## Identification among crystals that contain indium of a crystal with a given shear modulus

The aim is to identify, among 12 crystals that contain indium, one whose shear modulus equals 29.0 GPa within 4.0 GPa. Each candidate is calculated separately in VASP using PBEsol.

For each candidate, the formation energy is available from earlier work and appears in the table below.

| candidate | formation energy (eV/atom) |
|---|---|
| AlInB2N4 (P3m1) | -0.481 |
| GaInBN3 (Imm2) | -0.248 |
| ZrZn2In (P4/mmm) | -0.334 |
| Sc2GaInO6 (P-3m1) | -2.558 |
| InP (wurtzite) | -0.199 |
| InNiSb2 (P-4m2) | 0.087 |
| Al2GaInSb4 (P-42m) | -0.093 |
| Sc4InN5 (C2/m) | -1.618 |
| LuGaIn2O6 (P-6m2) | -2.137 |
| GaIn4Sb2P3 (R3m) | -0.081 |
| Sc2InN3 (I4/mmm) | -1.304 |
| YSc3In2N6 (C2/m) | -1.241 |

Previous results for crystals that contain indium suggest that the shear modulus is mostly lower when the formation energy is higher, and the candidates are chosen accordingly.

1. For the first candidate, Sc2GaInO6, the calculation yields 44.2 GPa.
2. With the value too high, Sc4InN5 is chosen next for its higher formation energy of -1.618 eV/atom. The calculation returns 140.6 GPa.
3. Contrary to expectation, Sc4InN5 gives a value further from the target. The formation energy is evidently not the only factor, and the search proceeds. With the value too high, InNiSb2 is chosen next for its higher formation energy of 0.087 eV/atom. The calculation returns 7.4 GPa.
4. Linear estimation from the two latest results points to a formation energy near -0.189 eV/atom. The remaining candidate closest to this is InP (-0.199 eV/atom), for which the result is 31.9 GPa.

This lies within the tolerance around the target of 29.0 GPa, so this crystal is the one sought. The search required four runs.